This section finds the biaxial strain in the (0001) plane at which Cd5Te4Se (R3m) has a volume per atom of 33.483 Å³, within 0.080 Å³. The runs use PET-OMat-S in UPET. Runs are available only at -3.6, -2.4, -1.2 and 0 %.

At 0 %, the first run gives 35.023 Å³. So far the value is too high. It is known that stretching a crystal usually gives it more volume. The search therefore moves to -2.4 %, which gives 33.979 Å³.

A straight line through the last two points crosses the target at about -3.5 %. The run at -3.6 %, the nearest setting, gives 33.468 Å³. With this, the target is reached. Three runs were needed in total.